We look for an electron affinity of 4.289 eV, within 0.060 eV, among 12 films that contain aluminium. Each candidate is calculated separately. The method is r2SCAN, the program GPAW. The structures used here come from an earlier relaxation with PBEsol.

The table shows the band gap for each candidate. These values come from earlier calculations.

```json
[
  {"candidate": "Al2GaSb3(11-20)", "crystal structure": "–", "film": "9 Å, Sb at the surface", "band gap (eV)": 0.9},
  {"candidate": "GaAlN2(11-20)", "crystal structure": "P3m1", "film": "7.9 Å", "band gap (eV)": 2.7},
  {"candidate": "Al2GaInP4(010)", "crystal structure": "Cm", "film": "9.8 Å", "band gap (eV)": 1.3},
  {"candidate": "Al2GaAs2P(11-20)", "crystal structure": "P3m1", "film": "4.0 Å", "band gap (eV)": 2.2},
  {"candidate": "AlGaAsN(11-20)", "crystal structure": "P3m1", "film": "7.0 Å", "band gap (eV)": 1.3},
  {"candidate": "Al2GaAsP2(11-20)", "crystal structure": "P3m1", "film": "3.9 Å", "band gap (eV)": 2.3},
  {"candidate": "AlGaBP3(010)", "crystal structure": "Imm2", "film": "7.2 Å", "band gap (eV)": 0.4},
  {"candidate": "AlP(10-10)", "crystal structure": "wurtzite", "film": "16.7 Å", "band gap (eV)": 2.2},
  {"candidate": "LiAlH4(110)", "crystal structure": "P-43m", "film": "11.3 Å", "band gap (eV)": 4.3},
  {"candidate": "Al2AsP(11-20)", "crystal structure": "R3m", "film": "7.9 Å", "band gap (eV)": 1.5},
  {"candidate": "Al2GaP3(100)", "crystal structure": "Imm2", "film": "3.9 Å", "band gap (eV)": 2.5},
  {"candidate": "AlGaS3(100)", "crystal structure": "C2/m", "film": "15.1 Å", "band gap (eV)": 1.4}
]
```

Earlier results for films that contain aluminium show a pattern. Those with a larger band gap mostly have a smaller electron affinity. We use this to choose the next candidate.

The search begins with AlP(10-10), which gives 3.809 eV.

This is too low. So we pick a crystal with a smaller band gap: AlGaS3(100), with 1.4 eV. It gives 5.270 eV.

This is too high. So we pick a crystal with a larger band gap: Al2AsP(11-20), with 1.5 eV. It gives 4.295 eV.

This crystal meets the target of 4.289 eV. The search ends after three runs.